At which biaxial strain in its plane does the film height of VSn3S8 (single layer) come to 2.970 Å, within 0.005 Å? This is determined with SevenNet-0 in SevenNet 0.13.0. Calculations are available for 0, +0.75, +1.5 and +3 % only.

A first run at +3 % gives 2.864 Å. A value that is too low was obtained in the first run, which used the extreme setting. Only one side is therefore left, and +0.75 % is run next, giving 2.943 Å. A straight line through the last two runs reaches the target at about -0.02 %. The nearest available setting, 0 %, gives 2.970 Å. The target of 2.970 Å is met within the tolerance, and the search is stopped.